## A search among crystals that contain copper for a given net spin moment per atom

This search looks among 11 crystals that contain copper for one with a net spin moment per atom of 0.17 μB, within 0.04 μB. Candidates are calculated one by one with LDA in SIESTA. Earlier calculations give the volume per atom of each candidate. The table lists these values.

```json
[
  {"candidate": "HfCu (CsCl type)", "volume per atom (Å³)": 15.6},
  {"candidate": "Co4NiCu2Pt (P2/m)", "volume per atom (Å³)": 11.0},
  {"candidate": "CoCu2Sn (Heusler)", "volume per atom (Å³)": 13.0},
  {"candidate": "CoNiCuIr (P3m1)", "volume per atom (Å³)": 11.6},
  {"candidate": "Cr2CuAgO4 (C2/m)", "volume per atom (Å³)": 10.9},
  {"candidate": "Ni2CuAg (F-43m)", "volume per atom (Å³)": 11.8},
  {"candidate": "Co2CuAg (P-6m2)", "volume per atom (Å³)": 11.9},
  {"candidate": "Co5Ni2Cu (P3m1)", "volume per atom (Å³)": 10.1},
  {"candidate": "Co5Cu (C2/m)", "volume per atom (Å³)": 10.1},
  {"candidate": "Co4NiCu2Ir (P2/m)", "volume per atom (Å³)": 10.9},
  {"candidate": "NiCu (CsCl type)", "volume per atom (Å³)": 10.4}
]
```

Earlier results for crystals that contain copper show a trend. Those with a larger volume per atom mostly have a smaller net spin moment per atom. We use this to guide the choice. For Co4NiCu2Ir, the first candidate, the calculated net spin moment per atom is 0.82 μB. Too high. A crystal with a larger volume per atom is next. HfCu has 15.6 Å³ and gives 0.00 μB. This is under the target. Next is CoCu2Sn, with a smaller volume per atom of 13.0 Å³. The result is 0.12 μB. By a linear estimate, the target needs a volume per atom of about 11.9 Å³. Among the remaining crystals, Co2CuAg is closest at 11.9 Å³. Its result is 0.75 μB. This search closes without a result. The target is 0.17 μB. The results so far place the wanted volume per atom between 11.9 Å³ and 13.0 Å³. No untried candidate has a value there. The best result was 0.12 μB, for CoCu2Sn.